To find a crystal with a maximum gap near the Fermi level of 0.66 eV (tolerance 0.10 eV) among 11 point defects in crystals that contain germanium, we calculated candidates individually with PBEsol in VASP 6.6.1. As a starting point, the following table gives the distance to the site's neighbours of each candidate from earlier calculations.

| candidate | crystal structure | defect | mean distance to neighbours (Å) |
|---|---|---|---|
| GeSnO4 | Cmmm | 12.5% Ta | 1.9956 |
| Si5GeN8 | I-4 | 6.25% C | 1.8355 |
| ZrPtGe | half-Heusler | Ag-doped, cell of 24 atoms | 2.6857 |
| SiGe2SnO8 | C2 | Bi-doped, cell of 24 atoms | 2.1187 |
| Si3Ge2SnN8 | Pm | Al-doped, cell of 28 atoms | 1.8657 |
| SiGeO4 | Cmmm | 6.25% N, −1% biaxial strain in the (001) plane | 1.8452 |
| Ge3Sn3N8 | Imm2 | Ga-doped, cell of 28 atoms | 2.0168 |
| Si2GeO6 | C2 | 12.5% B | 1.4682 |
| Si3Ge3N8 | P3 | Sn-doped, cell of 28 atoms | 1.9983 |
| PtGeO3 | Cc | 25% Ga | 2.0108 |
| ZnGeCS | I2_12_12_1 | Se-doped, cell of 32 atoms | 2.4412 |

Among point defects in crystals that contain germanium, a larger distance to the site's neighbours has mostly gone with a smaller maximum gap near the Fermi level in earlier results. The search was guided by this relation.

1. Starting with SiGeO4 with 6.25% N, we obtain a maximum gap near the Fermi level of 2.46 eV.
2. Being too high, the value calls for a larger distance to the site's neighbours. For Se-doped ZnGeCS, with 2.4412 Å, the result is 0.41 eV.
3. Being too low, the value calls for a smaller distance to the site's neighbours. For Bi-doped SiGe2SnO8, with 2.1187 Å, the result is 1.54 eV.

With the results in hand and the search rule applied, the wanted crystal is expected to have a distance to the site's neighbours between 2.1187 Å and 2.4412 Å. Among the candidates not yet tried, none lies in that range, and the search therefore ends here. The closest value was found for Se-doped ZnGeCS, namely 0.41 eV.